## Search among crystals that contain arsenic for a crystal with a set minimum direct gap

Among 10 crystals that contain arsenic, a crystal with a minimum direct gap of 1.362 eV, within 0.050 eV, is sought. Candidates are calculated one after the other with mBJ in VASP. Before the values were calculated, the structures were relaxed with PBEsol.

For all candidates, the mean atomic mass is known in advance. The values are given in the following table.

| candidate | structure | mean atomic mass (u) |
|---|---|---|
| CaMgAsI | Pmm2 | 66.6 |
| Ga3AlAs4 | R3m | 67.0 |
| In2AsP | P-4m2 | 83.9 |
| AlB2AsP2 | I-4m2 | 30.9 |
| Ga4As3P | Amm2 | 66.8 |
| Li6AsPO8 | P23 | 17.2 |
| Al3InAs2P2 | Pmm2 | 50.9 |
| In2SbAs | P-4m2 | 106.6 |
| LiBeAs | P4/nmm | 30.3 |
| AlGa4InAs6 | Cm | 72.5 |

In choosing candidates, use is made of earlier results for crystals that contain arsenic, in which a smaller minimum direct gap was mostly found where the mean atomic mass was higher.

1. A first calculation was made for In2AsP, giving 1.102 eV.
2. To bring the result up, a candidate with a lower mean atomic mass is needed. The next calculation is for AlGa4InAs6, with a mean atomic mass of 72.5 u, and gives 1.385 eV.

With this result, the crystal sought is identified, and the search is stopped.